We seek the shear strain between [001] and [100] for which the minimum direct gap of SrTi2PbO6 (Pmm2) equals 2.14 eV within 0.01 eV. The calculations are done with PBEsol using CP2K. All calculations start from structures that r2SCAN had already relaxed. Calculations could be carried out at 0, +1.5, +3 and +4.5 % and at no other settings.

A first calculation at 0 % returns 2.12 eV.

Since the first setting lies at one end of the range, a result that is too low leaves only one side open. The search moves to +1.5 %. This run gives 2.14 eV.

The result is within the tolerance. No further runs are needed.